At which strain along [0001] under uniaxial stress does the volume per atom of SiO2 (P6_522) reach 18.03 Å³, within 0.01 Å³? This question is answered by calculations with PET-MAD-S 1.6 in UPET. Only the settings -0.75, 0, +0.75 and +1.5 % can be used in the calculations.

A first calculation is made at -0.75 %. The result is 17.95 Å³. Because the current value is too low and stretching a crystal usually gives it more volume, the setting is moved accordingly. The run at 0 % gives 17.99 Å³. A straight line through the last two runs reaches the target at about +0.75 %. The nearest available setting is +0.75 %, which gives 18.03 Å³. With this value the target of 18.03 Å³ is met within the tolerance, and the search is finished.